Which of 12 crystals that contain arsenic has a longitudinal speed of sound of 3.841 km/s, within 0.080 km/s? The longitudinal speed of sound is calculated for one candidate at a time, with PET-OMat-S in UPET.

The mean atomic mass of each candidate is already known and is listed below.

| candidate | structure | mean atomic mass (u) |
|---|---|---|
| AlIn3BiAs3 | R3m | 100.65 |
| AlGa2As2N | Cm | 55.05 |
| In3SbAsP | Imm2 | 95.35 |
| Ga3InAs2N2 | Fmm2 | 62.73 |
| In6SbAs5 | Cm | 98.77 |
| Ga2InSbAs2 | I-4m2 | 87.64 |
| GaInBAs3 | Imm2 | 70.02 |
| Al3GaSb2As2 | Amm2 | 68.00 |
| Ge2SnPbAs2P2 | Cm | 85.37 |
| CaAs2O6 | P-31m | 31.77 |
| Ga3SbAsP | Cm | 72.80 |
| ScAlAsP | Cc | 44.46 |

The choice was guided by earlier results for crystals that contain arsenic, in which the longitudinal speed of sound is mostly lower where the mean atomic mass is higher. For the first candidate, Ga2InSbAs2, a value of 4.097 km/s is found. The last value lies above the target. Moving to a higher mean atomic mass, In3SbAsP (95.35 u) is calculated, and 3.854 km/s is obtained. The target 3.841 km/s is thereby met, so this crystal was taken as the one looked for.